Among 14 crystals that contain arsenic, we look for a maximum zone-centre phonon frequency without LO shift of 167 cm⁻¹, within 20 cm⁻¹. Calculations with PBEsol in VASP handle one candidate at a time. The volume per atom of every candidate is known from previous calculations. Here they are.

```
candidate,structure,volume per atom (Å³)
Ga2InAsP2,Cm,22.578
GaIn2SbAs2,Imm2,28.271
Ga3InAs4,P-4m2,24.009
BaAsH,R3m,24.982
Al4Sb3As,I-42m,27.596
In4SbAs2P,P3m1,29.038
InCdAsTe,R3m,31.090
MgSiAs2,P3m1,23.917
Ga2In3As5,Imm2,25.909
AlBAs2,R3m,18.175
K2Hg2SbAs,P-6m2,31.841
Al5AsP4,Imm2,20.930
Al4SbAs2P,Pmm2,23.734
Ga4Sb3As,P-43m,27.048
```

Past calculations on crystals that contain arsenic point to a trend. A larger volume per atom mostly comes with a lower maximum zone-centre phonon frequency without LO shift. This guides the choice of candidates. Starting with Al5AsP4, we get 442 cm⁻¹. That is too high, so the next candidate should have a larger volume per atom. The choice is Al4SbAs2P, whose volume per atom is 23.734 Å³. It gives 413 cm⁻¹. The result is too high. The next pick is Ga2In3As5, with a larger volume per atom of 25.909 Å³. It returns 249 cm⁻¹. Drawing a straight line through the last two results suggests a volume per atom of about 26.996 Å³. Next is Ga4Sb3As, which comes nearest with 27.048 Å³. It returns 231 cm⁻¹. By a linear estimate, the target sits at a volume per atom of about 31.098 Å³. The best match left is InCdAsTe, whose volume per atom is 31.090 Å³. The calculation gives 202 cm⁻¹. This is above the target. A candidate with a larger volume per atom should help, and K2Hg2SbAs has one, at 31.841 Å³. Its result is 167 cm⁻¹. That makes this crystal the answer. It took six runs to find it.